At which biaxial strain in the (0001) plane does the volume per atom of BiSe (P-3m1) reach 28.1 Å³, within 0.1 Å³? PBE+D3(BJ) calculations in VASP 6.6.1 are used to find out. Runs are available only at -4.5, -3, -1.5 and 0 %.

The first run, at -1.5 %, gives 28.8 Å³. The result so far is too high. Since stretching a crystal usually gives it more volume, the next run uses -3 %, which gives 28.4 Å³. The last two results, joined by a straight line, point to about -4.1 %. We run the nearest available setting, -4.5 %, and obtain 28.1 Å³. This is within the tolerance, and the search ends.